### Matching a desired elastic constant C44 within crystals that contain arsenic

From a pool of 11 crystals that contain arsenic, one candidate at a time is calculated with PET-MAD-S 1.6 in UPET, with the goal of finding an elastic constant C44 of 24.20 GPa to within 1.00 GPa.

The volume per atom of each candidate, known from earlier calculations, is listed below.

| candidate | volume per atom (Å³) |
|---|---|
| Al3AsPN (P3m1) | 17.615 |
| In4AsP3 (P3m1) | 26.369 |
| In3As2P (P3m1) | 27.493 |
| Al8Bi4AsP3 (R3m) | 26.301 |
| Al4GaAs5 (I-4) | 22.908 |
| Cs2AgAsCl6 (Fm-3m) | 28.417 |
| Al5SbAsP3 (R3m) | 22.619 |
| MgIn2As2 (R-3m) | 24.843 |
| Al3SbAs2 (P3m1) | 25.043 |
| Al8Sb3As2P3 (P3m1) | 24.323 |
| Al2GaBiAs2 (I-4m2) | 25.753 |

The choice of candidates is guided by the observation, from earlier results for crystals that contain arsenic, that a larger volume per atom tends to coincide with a lower elastic constant C44. Al2GaBiAs2 is calculated first and gives 45.77 GPa. With the value too high, a larger volume per atom is sought, and In3As2P (27.493 Å³) is selected. It returns 22.32 GPa. A linear estimate from the last two results suggests that the target corresponds to a volume per atom near 27.354 Å³. The nearest remaining candidate is In4AsP3, with 26.369 Å³, which yields 23.80 GPa. The result agrees with 24.20 GPa within the tolerance, so this crystal is the one sought.